We look among 10 crystals of space group P4_32_12 for one with a volume per atom of 32.1 Å³, within 1.0 Å³. The volume per atom is calculated for one candidate at a time, with PBE in VASP 6.6.1. The table lists the mean atomic mass of each candidate, which is already known.

\begin{tabular}{lr}
\hline
candidate & mean atomic mass (u) \\
\hline
CO2 & 14.7 \\
TeSe2 & 95.2 \\
SiO2 & 20.0 \\
Ge & 72.6 \\
TeS2 & 63.9 \\
GeO2 & 34.9 \\
C & 12.0 \\
TeO2 & 53.2 \\
Si & 28.1 \\
Sn & 118.7 \\
\hline
\end{tabular}

Earlier results for crystals of space group P4_32_12 show that a higher mean atomic mass mostly goes with a larger volume per atom. This guides the choice.

A first calculation, for TeS2, gives 28.3 Å³.

Since this is too low, a crystal with a higher mean atomic mass is taken next: Ge, with a mean atomic mass of 72.6 u, which gives 21.5 Å³.

The result for Ge moved away from the target, against the rule of thumb. So mean atomic mass is not all that counts. The search goes on. Since the value is too low, we try Sn. Its mean atomic mass of 118.7 u is higher. The result is 31.7 Å³.

The tolerance is met. The search is complete after three runs.